The Sommerfeld coefficient is calculated with PBEsol+DMFT in w2dynamics 1.1.5 on the bands of Quantum ESPRESSO 7.5 for one candidate at a time, until one of 8 crystals that contain sulfur gives 2.3 mJ/(K²·mol of atoms) within 0.1 mJ/(K²·mol of atoms). Relaxation of the crystal structures had been carried out with r2SCAN in advance. The DMFT results are for the paramagnetic state at 600 K.

For each candidate, the quasiparticle mass enhancement from previous calculations is shown in the table below.

```
candidate,structure,mass enhancement
NiWS4,P2/c,1.141
NbS,WC type,1.117
TiV3S8,Immm,1.406
HfTiS2,Imm2,1.139
RuS2,rutile,1.081
Zr2V2SeS7,Cm,1.909
NbS,I4_1md,1.106
Ti2S,P6_3/mmc,1.198
```

Earlier results for crystals that contain sulfur show that those with a larger quasiparticle mass enhancement mostly have a larger Sommerfeld coefficient. This is used to guide the choice of candidates.

A Sommerfeld coefficient of 1.4 mJ/(K²·mol of atoms) is obtained for NbS (I4_1md), the first candidate. The result is too low. Ti2S, whose quasiparticle mass enhancement is larger at 1.198, follows and gives 1.8 mJ/(K²·mol of atoms). A linear estimate from the last two results places the target near a quasiparticle mass enhancement of 1.313. The closest remaining candidate, TiV3S8 at 1.406, yields 2.5 mJ/(K²·mol of atoms). No crystal meeting the target of 2.3 mJ/(K²·mol of atoms) was found. The results and the search rule place the required quasiparticle mass enhancement in the interval from 1.198 to 1.406, and this interval is not reached by any candidate not yet computed. The result closest to it was that of TiV3S8, with 2.5 mJ/(K²·mol of atoms).